A target transverse speed of sound among crystals of space group Imm2 that contain arsenic

We look for a transverse speed of sound of 2.4 km/s, within 0.1 km/s, among 11 crystals of space group Imm2 that contain arsenic. One crystal is calculated at a time. The method is MACE-MPA-0+D3(BJ), and the program is MACE. Each candidate has a known mean nearest-neighbour distance from previous calculations. The table shows these values.

| candidate | mean nearest-neighbour distance (Å) |
|---|---|
| Al3In2As4P | 2.47 |
| GaIn4SbAs4 | 2.60 |
| Al3BiAs2 | 2.50 |
| AlGa2SbAs2 | 2.49 |
| Al3As2P | 2.39 |
| In5SbAs2P2 | 2.61 |
| Al4GaAs5 | 2.45 |
| Al3SbAs2 | 2.48 |
| GaIn4As5 | 2.58 |
| Al2GaB2As5 | 2.28 |
| In5Sb2As2P | 2.64 |

For crystals of space group Imm2 that contain arsenic, earlier data link mean nearest-neighbour distance and transverse speed of sound in opposite directions. A larger mean nearest-neighbour distance mostly comes with a lower transverse speed of sound. The search follows this link. The first candidate is GaIn4As5. Its transverse speed of sound comes out as 2.0 km/s. This is too low. So a crystal with a smaller mean nearest-neighbour distance is next: Al3BiAs2, with 2.50 Å. It gives 2.3 km/s. This crystal is the one that was searched for.